**Setting the thickness of a film with (10-10) faces to match a wanted ionisation energy for AlP (wurtzite)**

At what thickness of a film with (10-10) faces does AlP (wurtzite) reach an ionisation energy of 5.988 eV, to within 0.005 eV? To find out, we run r2SCAN calculations in the unnamed plane-wave code at several settings. Only the following settings are available for runs: 6.7, 10, 13.4 and 16.7 Å.

Our first setting is 16.7 Å, which gives 5.898 eV. With the first run at the end of the range already too low, every remaining candidate lies on one side. The workflow picks 10 Å and obtains 5.922 eV.

The last step went the right way but not far enough, so we go further, to 6.7 Å. It gives 5.991 eV. This is within the tolerance of the target, so the search stops here.